## How to pick, from crystals of space group R32, a crystal with a chosen mean nearest-neighbour distance

The task is to pick, from 11 crystals of space group R32, the one whose mean nearest-neighbour distance is 1.61 Å within 0.01 Å. We work through the candidates one by one, using PBE in Quantum ESPRESSO. The table below gives the mean atomic mass of each candidate, which we know beforehand.

| candidate | mean atomic mass (u) |
|---|---|
| SrHfAl2O6 | 42 |
| NaLiNb2O6 | 31 |
| LaScAl2O6 | 33 |
| AlBiO3 | 57 |
| ScGaO3 | 33 |
| GaBiO3 | 65 |
| Al3GaO6 | 25 |
| InBiO3 | 74 |
| KBe2BO3F2 | 17 |
| AlGaSe3 | 67 |
| KLiTa2O6 | 50 |

Among crystals of space group R32, earlier results show that the mean nearest-neighbour distance is mostly larger when the mean atomic mass is higher. This guides our choice of candidate.

1. Our first calculation is for AlGaSe3, with a result of 2.56 Å.
2. To bring the value down toward the target, we try KBe2BO3F2, with a lower mean atomic mass of 17 u. The result is 1.61 Å.

This crystal matches the target closely enough, and the search is complete.